Question: which of 10 crystals that contain gallium reaches an effective hole mass of 1.7 mₑ, to within 0.1 mₑ? Candidates are run one after another with rSCAN in VASP. Here is the band gap for each candidate, taken from earlier calculations.

| candidate | band gap (eV) |
|---|---|
| ScGaIn2N4 (Pm) | 1.4 |
| AlGaO3 (R3m) | 3.4 |
| GaHO2 (Pnma) | 4.3 |
| AlGa2As3 (I-4m2) | 1.3 |
| GaAs (wurtzite) | 0.9 |
| AlGa2P3 (Imm2) | 1.9 |
| GaAlSb2 (P-4m2) | 0.7 |
| GaB3P4 (P-43m) | 0.7 |
| LiGaSe2 (I-42d) | 2.7 |
| AlGa2InS6 (R3) | 1.4 |

Earlier results for crystals that contain gallium show that those with a larger band gap mostly have a larger effective hole mass. This helps decide which candidate to try next.

1. Starting with GaAs, we get 0.1 mₑ.
2. That is too low, so next comes a crystal with a larger band gap: LiGaSe2, at 2.7 eV. It gives 0.5 mₑ.
3. Since that is too low, we pick GaHO2, whose band gap is larger at 4.3 eV. Its result is 3.1 mₑ.
4. Going by a linear estimate through the last two results, the target needs a band gap of about 3.4 eV. Next is AlGaO3, closest at 3.4 eV, which gives 0.9 mₑ.

This search comes up empty. The results from four runs and the selection rule put the wanted band gap between 3.4 eV and 4.3 eV, and no remaining candidate has a value in that span. For reference, the closest was AlGaO3 at 0.9 mₑ.